The aim of this part of the work was to locate the pressure for which the mean nearest-neighbour distance of Rh5B4 (P6_3/mmc) equals 2.131 Å within a tolerance of 0.001 Å. The calculations were carried out with PET-OMat-S in UPET. Since runs are possible only at 0, 2, 4 and 6 GPa, the answer is restricted to these values.

At 0 GPa, the initial run gives 2.140 Å. It is known that pressure usually brings the atoms closer together. As the current result was too high, this pointed to 4 GPa as the next setting, and the run there gave 2.131 Å. The result is thus within the tolerance, and the search concluded after two runs in total.